Which of 8 crystals that contain strontium has an effective electron mass of 0.43 mₑ, within 0.04 mₑ? The effective electron mass is calculated for one candidate at a time. The calculations use revPBE+D3(BJ) in CP2K. The crystal structures were relaxed beforehand with PBEsol.

The table below shows the band gap for each candidate. These values come from earlier calculations.

\begin{tabular}{lr}
\hline
candidate & band gap (eV) \\
\hline
SrGa2As2 (P2\_1/c) & 1.051 \\
BaSr3HF7 (Amm2) & 5.101 \\
Sr3MgHF7 (Amm2) & 4.595 \\
SrSO3 (P2\_1/m) & 4.450 \\
Sr3CaHF7 (Amm2) & 5.345 \\
BaSr3Si4N8 (Cm) & 2.919 \\
SrSiN2 (Cmce) & 2.787 \\
Ba3SrSi4N8 (Cm) & 3.027 \\
\hline
\end{tabular}

The choice is guided by earlier results. In crystals that contain strontium, the band gap and the effective electron mass mostly rise together. A larger band gap points to a larger effective electron mass.

Ba3SrSi4N8 is calculated first. The result is 1.03 mₑ.

This lies above the target. A smaller band gap should help. SrSiN2 is taken next, with a band gap of 2.787 eV. The result is 0.44 mₑ.

This crystal meets the target of 0.43 mₑ. The search is complete.